The question is at which biaxial strain in the (110) plane the band gap of Mg2NF (I4_1/amd) equals 3.332 eV, to within 0.010 eV. It is answered by HSE06@PBE calculations carried out in GPAW. Structures used in these calculations had been relaxed with PBEsol. Runs are available only at the following settings: -2, -1, 0, +1 and +2 %.

Starting at -1 %, the result is 3.565 eV. The value is too high, and the direction of change is not yet known. A second run at 0 % gives 3.495 eV. A straight line through the last two runs reaches the target at about +2.3 %. The nearest available setting is +2 %, which gives 3.332 eV. This meets the target within the tolerance, which concludes the search.